This search runs through 12 films that contain lithium one at a time, calculating the ionisation energy with HSE06@PBE in GPAW, until one gives 6.7 eV within 0.2 eV. The structures used here come from a prior relaxation with PBE. From earlier calculations, the band gap is known for each candidate. The values are:

```json
[
  {"candidate": "Li2WGeO6(11-20)", "crystal structure": "R-3", "film": "7.6 Å", "band gap (eV)": 3.73},
  {"candidate": "LiBeP(100)", "crystal structure": "P4/nmm", "film": "9.0 Å", "band gap (eV)": 2.02},
  {"candidate": "LiI(110)", "crystal structure": "rock salt", "film": "6.4 Å", "band gap (eV)": 4.08},
  {"candidate": "LiPN2(110)", "crystal structure": "I-42d", "film": "4.8 Å", "band gap (eV)": 4.29},
  {"candidate": "Li3P(11-20)", "crystal structure": "P6_3/mmc", "film": "6.3 Å", "band gap (eV)": 1.64},
  {"candidate": "Li2PdO2(010)", "crystal structure": "Immm", "film": "5.7 Å", "band gap (eV)": 2.91},
  {"candidate": "LiAlS2(11-20)", "crystal structure": "R3m", "film": "9.5 Å", "band gap (eV)": 3.19},
  {"candidate": "Li3Al2GaO6(10-10)", "crystal structure": "P31m", "film": "4.6 Å", "band gap (eV)": 3.90},
  {"candidate": "LiAgF2(110)", "crystal structure": "I-42d", "film": "7.3 Å", "band gap (eV)": 3.79},
  {"candidate": "Li2SO4(100)", "crystal structure": "P2_1/c", "film": "8.1 Å", "band gap (eV)": 7.54},
  {"candidate": "LiCl(110)", "crystal structure": "rock salt", "film": "3.6 Å", "band gap (eV)": 6.52},
  {"candidate": "LiZnSb(10-10)", "crystal structure": "P6_3mc", "film": "15.5 Å", "band gap (eV)": 0.81}
]
```

For films that contain lithium, earlier results link a larger band gap to a higher ionisation energy in most cases. Candidates are chosen with this in mind.

1. The first candidate is Li3P(11-20). Its ionisation energy comes out as 4.5 eV.
2. The value is too low. The candidate LiPN2(110) has a larger band gap, 4.29 eV, and its result is 6.6 eV.

This crystal is the one sought, and the search stops after two runs.